### Tuning the minimum direct gap of AlGa6As4P3 (R3m) by biaxial strain in the (0001) plane

Find the biaxial strain in the (0001) plane at which AlGa6As4P3 (R3m) has a minimum direct gap of 1.018 eV, within 0.020 eV. The runs use PBEsol in Quantum ESPRESSO 7.5. The search is restricted to -1, 0, +1 and +2 %, since no other settings can be run.

At +1 %, the first run gives 0.816 eV. One run below the target fixes no direction, so a second is made at −1 %, giving 1.024 eV. This is within the tolerance, and the search stops here, after two runs. To hit 1.018 eV exactly, interpolation between the runs suggests about −0.94 %.